Which of 12 crystals of space group R3m that contain oxygen has a band gap of 2.27 eV, within 0.10 eV? The band gap is calculated with TPSS in VASP, one candidate at a time. All structures come from an earlier relaxation with PBEsol. Known values of the mean atomic mass for all candidates:

```
candidate,mean atomic mass (u)
RuBiO3,71.6
BaTiO3,46.6
ZrNbPb2O6,69.5
ScBiO3,60.4
ScZnInO4,41.3
K2TaNbO6,44.8
ZnHgO2,74.5
HfTiCO,63.6
AlGaO3,28.9
TiBiO3,61.0
Sr3VMnO8,38.2
InGaZnO4,44.8
```

Among crystals of space group R3m that contain oxygen, a higher mean atomic mass has mostly gone with a smaller band gap in earlier results, and the search uses this as a guide.

1. For the first candidate, ZnHgO2, the band gap comes out as 0.00 eV.
2. The value is too low. With a lower mean atomic mass of 46.6 u, BaTiO3 is next and gives 2.32 eV.

This is the crystal that was looked for, and the search stops here.